Using WC in FLEUR MaX-R8.1, we calculate the effective electron mass of 11 crystals of three elements one at a time until we find one that reaches 0.412 mₑ within 0.020 mₑ. The geometries entering these calculations come from a prior relaxation with PBE.

The following table summarises the band gap for all candidates, as obtained in earlier calculations.

| candidate | band gap (eV) |
|---|---|
| Si3CO8 (Cmmm) | 1.962 |
| YGaN2 (I4_1/amd) | 1.577 |
| CaTiO3 (cubic perovskite) | 1.830 |
| K2LiSb (Cmcm) | 0.778 |
| YAlN2 (I4_1/amd) | 1.083 |
| YInN2 (I4_1/amd) | 1.090 |
| LiYF4 (R-3m) | 6.756 |
| LaScO3 (P-3m1) | 2.963 |
| Si2PbC3 (Imm2) | 0.742 |
| TiGeO3 (cubic perovskite) | 1.929 |
| ZnSiN2 (R-3m) | 2.087 |

Earlier results for crystals of three elements show that those with a larger band gap mostly have a larger effective electron mass, and this guides our choice among the candidates.

1. We start with Si2PbC3, whose effective electron mass comes out as 0.300 mₑ.
2. To raise the result, a candidate with a larger band gap is selected: YInN2 (1.090 eV), giving 0.164 mₑ.
3. Against the rule of thumb, the result for YInN2 moved away from the target, so the band gap alone does not settle the matter. We proceed with the next step. Since the value is too low, the search turns to a larger band gap, choosing ZnSiN2 (2.087 eV). It gives 0.430 mₑ.

The result lies close enough to the target of 0.412 mₑ, and this crystal is therefore the one sought.